At which pressure does the band gap of Rb2BrF (P4/mbm) reach 3.99 eV, within 0.06 eV? You answer this with PBE calculations in the unnamed plane-wave code. You can run the calculation only at 0, 2, 4 and 8 GPa.

A first calculation at 0 GPa gives 3.59 eV. Since the first run sits at an end of the available range and falls short of the target, the search continues on the one side that is left. The next run uses 2 GPa and gives 4.00 eV. With this result the search is complete.